### Finding a crystal with a chosen effective electron mass among crystals that contain scandium

The aim is to find which of 11 crystals that contain scandium has an effective electron mass of 0.335 mₑ, to within 0.030 mₑ. The effective electron mass is calculated with HSE06 in the unnamed code, one candidate at a time. Values of the band gap for all candidates, obtained in earlier calculations, are collected in the table below.

```
candidate  structure  band gap (eV)
LiScRhSb       F-43m            1.2
ScAlGa2O6       C2/m            3.6
Sc2AlN3       I4/mmm            1.3
ScGa3C3     P6_3/mmc            1.1
ScIn3C3     P6_3/mmc            1.1
Lu2ScAlO6       C2/m            5.6
LuScB2O6         R-3            6.6
La2ScInO6       C2/m            5.7
ScAlIn2O6       C2/m            3.2
La2ScGaO6       C2/m            5.6
La2ScAlO6       C2/m            5.5
```

The choice is guided by earlier results for crystals that contain scandium: within that group, those with a larger band gap mostly show a larger effective electron mass. The first candidate is ScIn3C3, with an effective electron mass of 0.137 mₑ. Too low, so the search moves to a larger band gap. Sc2AlN3, at 1.3 eV, yields 0.275 mₑ. The value is too low. A crystal with a larger band gap is taken next, ScAlIn2O6 (3.2 eV), and gives 0.334 mₑ. This is the crystal sought, as its value is close enough to 0.335 mₑ.